At which pressure does the shortest interatomic distance of Sn (I4_1/amd) come to 2.68 Å? The tolerance is 0.03 Å. Runs are done with PBE in the unnamed plane-wave code. The available settings are -2, -1, 0, 3, 7, 15, 30, 50, 75 and 100 GPa. No others can be run.

At 0 GPa, the first calculation gives 3.08 Å. The result is too high. From physics, pressure usually brings the atoms closer together. That points to 50 GPa as the next setting. 50 GPa gives 2.70 Å. The target was 2.68 Å. This result is within the tolerance. No further runs are needed.